# Selection of films with (10-11) faces that contain aluminium by surface energy

To find which of 12 films with (10-11) faces that contain aluminium came to a surface energy of 0.794 J/m², within 0.030 J/m², candidates were calculated singly in VASP with PBE.

The mean nearest-neighbour distance of each candidate, known from earlier calculations, was as follows.

```
candidate        crystal structure    film  mean nearest-neighbour distance (Å)
Al4Ni(10-11)                  R-3m   9.8 Å                                2.511
MgAl4(10-11)                  R-3m   5.0 Å                                2.670
AlAg(10-11)                   R-3m   7.7 Å                                2.691
Al2S3(10-11)                  R-3c   5.0 Å                                2.246
Al3Cu2(10-11)                 R-3m   9.8 Å                                2.525
MgAl2C2(10-11)               P-3m1   7.9 Å                                2.084
Al4Co(10-11)                  R-3m   9.8 Å                                2.523
AlCu4(10-11)                  R-3m   9.2 Å                                2.498
AlGaO3(10-11)                  R-3   4.1 Å                                1.851
Al4C3(10-11)                  R-3m   5.8 Å                                1.938
AlCu(10-11)                   R-3m   4.8 Å                                2.467
LaAl2Pb2(10-11)              P-3m1  10.9 Å                                2.946
```

In earlier results for films with (10-11) faces that contain aluminium, those with a larger mean nearest-neighbour distance tended to have a lower surface energy. Candidates were chosen with this in mind. First, LaAl2Pb2(10-11) was taken, giving a surface energy of 0.583 J/m². The value lay below the target, so AlAg(10-11), with a smaller mean nearest-neighbour distance (2.691 Å), followed. It gave 0.790 J/m². The crystal therefore met the requirement, and the search stopped here.